## The biaxial strain in the (110) plane at which TiSiC2 (P-4m2) reaches a given volume per atom

Using PBEsol in VASP, we look for the biaxial strain in the (110) plane that gives TiSiC2 (P-4m2) a volume per atom of 11.37 Å³, within 0.02 Å³. We are restricted to the settings -3, -2, -1 and 0 %, since these are the only ones for which calculations can be run.

The first run, at 0 %, gives 11.60 Å³.

The value so far is too high. Since stretching a crystal usually gives it more volume, the next setting lies on the side that corrects this, and it is −2 %. It gives 11.41 Å³.

The direction was right but the distance too small. The next run, at −3 %, gives 11.30 Å³.

Here the search finds no suitable setting. The target of 11.37 Å³ falls between the results for −3 % and −2 %, yet both miss it by more than the tolerance. The best available choice is −2 %, with 11.41 Å³. Linear interpolation between the two results suggests the target would be met at about −2.4 %.